Which of 13 crystals of two elements has a minimum direct gap of 1.1 eV, within 0.2 eV? I calculated the minimum direct gap with PBEsol in SIESTA 5.4.2, one candidate at a time. For the structures I relied on a prior relaxation with r2SCAN.

Below, each candidate is listed with its known mean atomic mass.

```json
[
  {"candidate": "TiO2 (I4_1/amd)", "mean atomic mass (u)": 26.62},
  {"candidate": "RuSi (P2_13)", "mean atomic mass (u)": 64.58},
  {"candidate": "In2O3 (Ia-3)", "mean atomic mass (u)": 55.53},
  {"candidate": "TiO2 (C2/m)", "mean atomic mass (u)": 26.62},
  {"candidate": "SiGe3 (C2/m)", "mean atomic mass (u)": 61.49},
  {"candidate": "CrSi2 (P6_222)", "mean atomic mass (u)": 36.06},
  {"candidate": "Al2O3 (Pna2_1)", "mean atomic mass (u)": 20.39},
  {"candidate": "Nb2O5 (P2/m)", "mean atomic mass (u)": 37.97},
  {"candidate": "Si7Ge (P-43m)", "mean atomic mass (u)": 33.65},
  {"candidate": "Al2O3 (Cmc2_1)", "mean atomic mass (u)": 20.39},
  {"candidate": "SiO2 (Cc)", "mean atomic mass (u)": 20.03},
  {"candidate": "La2O3 (Ia-3)", "mean atomic mass (u)": 65.16},
  {"candidate": "NaS (P6_3/mmc)", "mean atomic mass (u)": 27.52}
]
```

For crystals of two elements, earlier results indicate that a higher mean atomic mass mostly goes with a smaller value of minimum direct gap, and I chose the candidates with this in mind.

The first candidate is RuSi, and its minimum direct gap comes out as 0.3 eV.

That is too low, so I turned next to a crystal with a lower mean atomic mass: In2O3, whose mean atomic mass is 55.53 u. It gives 1.0 eV.

So this is the crystal that the search was meant to find, reached after two runs.